**Reaching a chosen minimum direct gap in HfSnO3 (R-3) by adjusting the biaxial strain in the (0001) plane**

This work finds, by rev-vdW-DF2 calculations with Quantum ESPRESSO, the biaxial strain in the (0001) plane for which the minimum direct gap of HfSnO3 (R-3) equals 3.243 eV to within 0.006 eV. We considered exclusively the values -4.5, -3, -1.5 and 0 %.

At 0 %, the initial calculation yields 3.274 eV. Here the first setting, taken from one end of the range, gave too high a result. Consequently, the search moves to −1.5 %, which gives 3.239 eV. Agreement with the target of 3.243 eV is within the tolerance, which concludes the search after two runs.